### The biaxial strain in the (100) plane at which Na4SnO3 (Cc) reaches a given volume per atom

This part of the data set asks at which biaxial strain in the (100) plane the volume per atom of Na4SnO3 (Cc) reaches 16.494 Å³, within 0.030 Å³. The answer comes from calculations with PBEsol in VASP 6.6.1. The settings covered by the runs are -2.4, -1.6, -0.8 and 0 %. No other settings can be checked with this data.

A first run is made at -2.4 %. It gives 16.109 Å³. At this point the value is too low. The search continues on the side given by the fact that stretching a crystal usually gives it more volume, which leads to -0.8 % and a result of 16.476 Å³. The result is within the tolerance, so the search stops here.